### Screening crystals of two elements for a desired density

The question considered here is which of 10 crystals of two elements reaches a density of 3.2 g/cm³ to within 0.5 g/cm³. Calculations in Quantum ESPRESSO with PBEsol+D3(BJ) address it, candidate by candidate.

The following table lists the known mean atomic mass of each candidate.

| candidate | mean atomic mass (u) |
|---|---|
| PdPt (R-3m) | 151 |
| AgAu (WC type) | 152 |
| PbO (P4/nmm) | 112 |
| CuPd (R-3m) | 85 |
| MgSe (zinc blende) | 52 |
| WMo (Cmmm) | 140 |
| PtSe2 (CdI2 type) | 118 |
| TiAu (CsCl type) | 122 |
| MgS (zinc blende) | 28 |
| MgS (rock salt) | 28 |

Earlier results for crystals of two elements show that those with a higher mean atomic mass mostly also have a higher density. This tendency guides the choice of candidates here.

As the first candidate, MgS (zinc blende) is calculated, yielding a density of 2.1 g/cm³. Since the result falls short of the target, the next candidate is chosen with a higher mean atomic mass. This is MgSe, with a mean atomic mass of 52 u, and its calculation yields 3.4 g/cm³. This crystal is therefore the one that was sought, and the search ends after two runs.